This section determines the biaxial strain in the (010) plane required for Al4GaInN6 (Cm) to reach a band gap of 2.284 eV within 0.008 eV. All runs were performed in VASP 6.6.1 at the PBE level. Of all conceivable settings, runs are possible only at -3, -2, -1 and 0 %.

An initial calculation at -2 % resulted in 2.419 eV. A value above the target was obtained, and one run alone gives no direction, so -1 % was tried next, with the result 2.390 eV. The step was too small. A run further along, at 0 %, resulted in 2.283 eV. This lies within the tolerance, and the search was completed. If exactly 2.284 eV is required, interpolation between the runs gives a setting of about -0.01 %.